The question was at which biaxial strain in the (010) plane the density of W2TeS3 (Imm2) would come to 8.13 g/cm³, with a tolerance of 0.02 g/cm³. Calculations with MACE-MPA-0+D3(BJ) in MACE were used to answer it. Only the settings -1.2, 0, +1.2 and +2.4 % were accessible to the calculations.

Starting at 0 %, the calculation returned 8.36 g/cm³. The next setting followed from physics: stretching a crystal usually lowers its density. As the value was too high, we ran +2.4 %, which gave 8.12 g/cm³. This was close enough to the target, and we stopped the search at that point. By interpolating between the runs, we estimated that exactly 8.13 g/cm³ lay at about +2.30 %.